# Finding the biaxial strain in the (001) plane at which V2W3C2N3 (Pm) reaches a set volume per atom

The task is to find the biaxial strain in the (001) plane at which V2W3C2N3 (Pm) has a volume per atom of 9.95 Å³, within 0.02 Å³. The runs use CHGNet 0.3.0 in the chgnet package. Runs can be done only at -1.5, 0, +1.5 and +3 %.

Run one is made at 0 % and gives 9.80 Å³. Here the value is too low. It is known that stretching a crystal usually gives it more volume, so +3 % is chosen next. The run gives 10.09 Å³. From the last two runs, a linear estimate gives about +1.6 %. Of the settings available, +1.5 % is nearest: 9.94 Å³. This is within the tolerance, so the search ends here.